**Tuning the band gap of BaMoO4 (I4_1/a) by biaxial strain in the (001) plane**

Runs with B3PW91 in VASP 6.6.1 search for the biaxial strain in the (001) plane that brings the band gap of BaMoO4 (I4_1/a) to 5.979 eV, within 0.005 eV. Structures come from an earlier relaxation with HSE06. Runs are possible only at -3, -1.5, 0, +1.5 and +3 %.

The first run, at +3 %, gives 5.963 eV. Run one took an extreme setting and fell short. Settings on one side are all that is left. Trying +1.5 % gives 5.981 eV. This lies within the tolerance. Done in two runs.